Finding the thickness of a film with (11-20) faces that gives HfBe2 (P6/mmm) a chosen mean nearest-neighbour distance

The question here is at which thickness of a film with (11-20) faces the mean nearest-neighbour distance of HfBe2 (P6/mmm) reaches 2.3169 Å, within 0.0006 Å. We answer it with calculations using PBEsol in VASP. Calculations are available only at the following settings: 5.6, 7.5, 9.4 and 11.3 Å.

The search begins with a run at 9.4 Å. The result is 2.3107 Å. This value is too low. With only one run we cannot tell in which direction to move, so we try 11.3 Å next and get 2.3167 Å. This is within the tolerance, so the search stops here.